To find at which biaxial strain in the (001) plane the in-plane stress of NiGe2 (Cmce) comes to -4.889 GPa, within 0.500 GPa, we ran calculations with PBEsol in GPAW 26.7.0. Runs are possible at -2, -1, +1 and +2 % and at no other setting.

Starting at +2 %, the calculation gives 4.732 GPa. So far the result is too high. It is known that more stretching needs more tensile stress, and this points to -1 % as the next setting. That run gives -2.463 GPa.

A straight line through the last two runs reaches the target at about -2.0 %. The nearest available setting is -2 %, which gives -4.983 GPa. With this result inside the tolerance, the search for -4.889 GPa is complete after three runs.